At which strain along [0001] under uniaxial stress does the volume per atom of SiGe6Sn (P3m1) reach 24.53 Å³, within 0.03 Å³? Calculations with PET-MAD-S 1.6 in UPET 0.3.1 answer this question. Runs are restricted to -1.5, 0, +1.5 and +3 %, and no intermediate settings can be computed.

At 0 %, the first run gives 24.07 Å³.

It is known that stretching a crystal usually gives it more volume. As the current value is too low, the next setting is +3 %, and it gives 24.53 Å³.

Since the result falls within the tolerance of the target, the search ends.